At which biaxial strain in the (0001) plane does the in-plane stress of Al3InAs4 (R3m) reach -2.091 GPa, within 0.200 GPa? SevenNet-l3i5 calculations in SevenNet are used to find out. The accessible settings are limited to -1.6, -0.8, +0.8 and +1.6 %.

A first calculation at -0.8 % returns -0.970 GPa.

The value so far is too high. Since more stretching needs more tensile stress, the next run uses -1.6 %, which gives -1.969 GPa.

This is within the tolerance, so the search ends after two runs.